### Biaxial strain in the (0001) plane as a handle on the density of ScTaC2 (R-3m)

The question here is which biaxial strain in the (0001) plane brings the density of ScTaC2 (R-3m) to 8.67 g/cm³, with a tolerance of 0.02 g/cm³. The runs were done with r2SCAN in the unnamed code. We can run the calculations at -0.8, 0, +0.8 and +1.6 %, and at no other settings.

The search begins with a run at 0 %, which gives 8.87 g/cm³. So far the result is too high, and stretching a crystal usually lowers its density. That points to +1.6 % as the next setting. It gives 8.66 g/cm³.

That is within the tolerance, which ends the search after two runs. By interpolation, the setting for exactly 8.67 g/cm³ is about +1.524 %.